We determine the biaxial strain in the (110) plane at which the volume per atom of GaSb (zinc blende) reaches 28.683 Å³ to within 0.060 Å³, using PBEsol calculations performed with GPAW. In the present work, only the settings -0.75, 0, +0.75 and +1.5 % were accessible to calculation.

We begin at 0 %, which gives 28.531 Å³. The current value is too low. As stretching a crystal usually gives it more volume, the appropriate next setting is +1.5 %, for which the calculation returned 29.158 Å³.

The target is located between the runs at 0 % and +1.5 %. Accordingly, +0.75 % is tried next and gives 28.844 Å³. The target of 28.683 Å³ lies between the results for 0 % and +0.75 %, which are neighbouring settings, but neither result falls within the tolerance. The closer of the two is 0 %, at 28.531 Å³. Linear interpolation between them reaches the target at approximately +0.36 %.